Finding the biaxial strain in the (001) plane that gives Sb3S3O2 (I4/mmm) a chosen density

Target: a density of 5.577 g/cm³ for Sb3S3O2 (I4/mmm), within 0.010 g/cm³. The setting to vary is the biaxial strain in the (001) plane. All runs use r2SCAN+D3(BJ) in VASP 6.6.1. Settings are fixed in advance. They are -4.5, -3, -1.5 and 0 %, and runs are possible at these only.

The first run is at −3 %. It gives 5.679 g/cm³.

The value so far is too high. It is known that stretching a crystal usually lowers its density. The next setting is therefore −1.5 %. It gives 5.576 g/cm³.

This lies within the tolerance. The search took two runs.